At what pressure does the lattice parameter c of Sr2NbBiO6 (P4/mmm) reach 8.3036 Å, within 0.0200 Å? We answer this with PET-OMAD-S calculations in UPET. We can carry out calculations at 0, 5, 10 and 20 GPa, and at no other settings.

The first run, at 10 GPa, gives 8.2021 Å. At this stage the value is too low. Given that pressure usually shortens the lattice parameters, the next setting is 0 GPa, at 8.4089 Å. The last two points, joined by a straight line, meet the target at about 5.1 GPa. We used 5 GPa, the nearest setting, which gives 8.2965 Å. That is within the tolerance of the target, so the search stops here.